**A step-by-step search among crystals that contain manganese for a target net spin moment per atom**

Our task is to find a crystal. It should have a net spin moment per atom of 1.7 μB, within 0.1 μB. The candidates are 10 crystals that contain manganese, and we calculate them one by one with r2SCAN+SOC in VASP 6.6.1. The crystal structures were relaxed before these calculations. This was done with another method, r2SCAN.

For each candidate, the density of states near the Fermi level has been calculated before. These values are collected below.

| candidate | DOS within 0.2 eV of the Fermi level (states/eV per atom) |
|---|---|
| MnCo2Sn (Heusler) | 0.454 |
| MnGa2 (P4/mmm) | 0.399 |
| MnAl2 (P4/mmm) | 0.447 |
| Mn3Ge (Cu3Au type) | 0.613 |
| MnB2 (P6/mmm) | 0.400 |
| Mn2AlCo4Ge (P4/mmm) | 0.440 |
| Mn3Sn (Cu3Au type) | 1.059 |
| MnCoRhGe (F-43m) | 0.266 |
| MnAlFe2 (Heusler) | 0.932 |
| MnCoPtGe (F-43m) | 0.205 |

Earlier results for crystals that contain manganese show a trend. Those with a higher density of states near the Fermi level mostly have a larger net spin moment per atom. We use this to guide our choice.

Let us begin with Mn3Ge. Its net spin moment per atom is 2.4 μB. The value lies above the target. The next candidate should have a lower density of states near the Fermi level. MnGa2 has 0.399 states/eV per atom, and it gives 0.7 μB. A linear estimate from the last two results places the target near a density of states near the Fermi level of 0.525 states/eV per atom. The closest remaining candidate is MnCo2Sn, at 0.454 states/eV per atom, giving 1.3 μB. This search ends without finding the wanted crystal. The results so far narrow the density of states near the Fermi level down to a range. The search rule narrows it in the same way. That range runs from 0.454 states/eV per atom to 0.613 states/eV per atom. No untried candidate has a density of states near the Fermi level inside it. The closest we came was MnCo2Sn, at 1.3 μB.